## Crystals that contain titanium: selection by density

Search across 10 crystals that contain titanium. Target density: 5.806 g/cm³ ± 0.080 g/cm³. Each candidate is run with PBE+U in Quantum ESPRESSO. Mean atomic mass, already available, per candidate:

| candidate | mean atomic mass (u) |
|---|---|
| NaTi2BiO6 (R3) | 42.4 |
| PbTiO3 (P4mm) | 60.6 |
| SrTiO3 (cubic perovskite) | 36.7 |
| BaTiO3 (Amm2) | 46.6 |
| Ba2TiSnO6 (P4mm) | 53.7 |
| Ba2ZrTiO6 (Fm-3m) | 51.0 |
| Ba2TiSnO6 (Fm-3m) | 53.7 |
| TiGeO4 (Cmmm) | 30.7 |
| Li2TiGeO5 (P4/nmm) | 23.8 |
| SrTiSnPbO6 (F-43m) | 55.7 |

For crystals that contain titanium, a higher mean atomic mass has mostly gone with a higher density in earlier results. That trend steers the selection.

Starting with Ba2ZrTiO6, the density comes out as 6.022 g/cm³.

The result is above target, so BaTiO3, with a lower mean atomic mass of 46.6 u, is next. It gives 5.768 g/cm³.

The result is close enough to 5.806 g/cm³, so this crystal is the one. Search finished.